# Matching a set value of effective electron mass in a screen of crystals of four elements

It was to be determined which of 9 crystals of four elements has an effective electron mass of 0.233 mₑ within 0.040 mₑ. Candidates were calculated one after the other using VASP 6.6.1 at the SCAN level. The geometries used were obtained from a preceding relaxation with r2SCAN.

For each candidate, the band gap was determined in earlier calculations. These values are listed in the following table.

```
candidate    structure  band gap (eV)
AlGa2SbAs2          Cm          0.745
ScH3C3O6           R3m          4.063
SrHfSi3O9        P-6c2          5.310
AlGa2As2P         P3m1          1.310
Ba2ZrTiO6       P4/mmm          2.707
LaYMgO4           Aem2          4.312
K3NaSe2O8        P-3m1          4.509
Sc3Al3Ga2N8         Cm          1.918
Ba2TiPbO6       P4/mmm          1.046
```

Earlier results for crystals of four elements show that those with a larger band gap mostly have a larger effective electron mass. This is used to guide the choice of candidates. The first candidate was ScH3C3O6, for which an effective electron mass of 1.186 mₑ was obtained. The value exceeds the target. Accordingly, AlGa2SbAs2, whose band gap is smaller at 0.745 eV, was calculated next and yielded 0.056 mₑ. A linear estimate from the last two results indicated a band gap of about 1.265 eV. The nearest remaining candidate, AlGa2As2P (1.310 eV), yielded 0.081 mₑ. Since the last result was too low, a candidate with a larger band gap was taken. For Sc3Al3Ga2N8 (1.918 eV), 0.697 mₑ was obtained. The search was stopped after four runs. As follows from the results collected and the rule applied, the wanted crystal should have a band gap between 1.310 eV and 1.918 eV. No candidate in this interval remains to be tried. Of the values obtained, 0.081 mₑ for AlGa2As2P came closest to 0.233 mₑ.